This page tracks a search: what biaxial strain in the plane normal to [001] brings the volume per atom of WC (P-6m2) to 10.11 Å³, to within 0.03 Å³? The calculations use PBE in the unnamed code. We can run the calculations only at -3, -2.5, -1.5, -1, -0.5, 0, +0.5, +1, +1.5, +2 and +2.5 %.

We start at 0 % and get 10.53 Å³. So far the result is too high. We know that stretching a crystal usually gives it more volume, so the next run uses −0.5 % and gives 10.44 Å³.

The linear estimate from the last two runs points to about −2.33 %, so we run the nearest setting, −2.5 %, and get 10.10 Å³. The result falls within the tolerance, and we stop after three runs.

For reference, the next table shows each run from this page in the order in which it was made.

\begin{tabular}{lr}
\hline
strain (\%) & volume per atom (Å³) \\
\hline
0 & 10.53 \\
-0.5 & 10.44 \\
-2.5 & 10.10 \\
\hline
\end{tabular}